## Screening of crystals of three elements for minimum direct gap

The search seeks, among 13 crystals of three elements, one with a minimum direct gap of 1.5 eV to within 0.2 eV, calculating each candidate in turn with r2SCANh in VASP. All structures are those obtained by prior relaxation with HSE06.

The mean atomic mass of each candidate is already known:

```
candidate	structure	mean atomic mass (u)
YInS2	R3m	66.96
Pb2Bi2O7	Fd-3m	85.85
Ga3Sb2As5	Imm2	82.73
MgBe2P2	P-3m1	20.86
ZrSiO4	F-43m	30.55
ScAuO2	R-3m	68.48
CdPb4Te5	C2/m	157.92
MgPbP2	I-42d	73.36
ScAuSe2	R-3m	99.97
MgBe2N2	P-3m1	14.07
SbNO	I2_12_12_1	50.59
Al2Ga3As5	Imm2	63.77
VAgO3	R-3	41.36
```

Among crystals of three elements, a higher mean atomic mass has mostly gone with a smaller minimum direct gap in earlier results. The choice of candidates follows this rule. Calculation begins with YInS2, whose minimum direct gap is 2.8 eV. The value is too high. ScAuSe2 is calculated next, because its mean atomic mass of 99.97 u is higher. The result is 2.4 eV. To lower the result, CdPb4Te5, with a higher mean atomic mass of 157.92 u, is calculated next: 1.6 eV. This crystal meets the criterion, and the search concludes after three runs.